Among 12 crystals that contain tin, one with a refractive index of 2.05, within 0.02, is to be found. Candidates are calculated one at a time with r2SCAN+D3(BJ)-ATM in the unnamed plane-wave code. The candidates and their band gap, taken from earlier calculations:

| candidate | structure | band gap (eV) |
|---|---|---|
| SiGeSn2O8 | I-4m2 | 2.59 |
| Mg4SiSnO8 | F-43m | 4.01 |
| GeSnS4 | I4_1/a | 1.41 |
| SnS2 | P4_2/nmc | 1.41 |
| Zn4SiSnO8 | F-43m | 2.08 |
| SnO2 | Pbcn | 2.13 |
| Hf2SiSnO8 | I-4m2 | 4.23 |
| SnO2 | I-42d | 2.91 |
| ZnSnO3 | R-3 | 2.24 |
| Zn2SiSnO6 | R3 | 2.91 |
| MgCdSn2P4 | I-4 | 1.38 |
| Mg3ZnSiSnO8 | R3m | 3.05 |

Among crystals that contain tin, a larger band gap has mostly gone with a lower refractive index in earlier results. The choice is guided by this. The first candidate is Hf2SiSnO8, with a refractive index of 2.00. To bring the result up, Mg3ZnSiSnO8 is calculated next, with a smaller band gap of 3.05 eV. It gives 1.84. The rule of thumb fails for Mg3ZnSiSnO8: its result lies further from the target. The band gap therefore does not decide alone. More candidates follow. Since the last value falls short of the target, a candidate with a smaller band gap is chosen. SiGeSn2O8 (2.59 eV) gives 1.95. From a straight line through the two latest results, a band gap of about 2.17 eV is expected to meet the target. SnO2 (Pbcn), with 2.13 eV, is nearest among the remaining ones. Result: 2.05. This crystal is the one sought, and the search ends.